# Tuning Mn3Ni3Sn2 (Pm) to a chosen mean nearest-neighbour distance by varying the strain along [100] under uniaxial stress

Using VASP with PBE, we search for the strain along [100] under uniaxial stress at which Mn3Ni3Sn2 (Pm) has a mean nearest-neighbour distance of 2.5419 Å, to within 0.0008 Å. Runs can be done at -2.4, -1.2, 0, +1.2 and +2.4 %, but not at any setting in between or beyond.

The search begins at +2.4 %, with a result of 2.5576 Å. Physics helps here: stretching a crystal usually moves its atoms apart. As the current value is too high, we move to +1.2 %. The result is 2.5562 Å. The change helped, just not enough, so we push on to 0 %. The result there is 2.5548 Å. That moved in the right direction without getting there, so we go on to −2.4 % and get 2.5417 Å. That falls close enough to 2.5419 Å, and the search is done. If we interpolate between the runs, the value of exactly 2.5419 Å falls at about −2.36 %.

The runs discussed so far are summarised below in the order they were done.

```json
[
  {"strain (%)": 2.4, "mean nearest-neighbour distance (Å)": 2.5576},
  {"strain (%)": 1.2, "mean nearest-neighbour distance (Å)": 2.5562},
  {"strain (%)": 0, "mean nearest-neighbour distance (Å)": 2.5548},
  {"strain (%)": -2.4, "mean nearest-neighbour distance (Å)": 2.5417}
]
```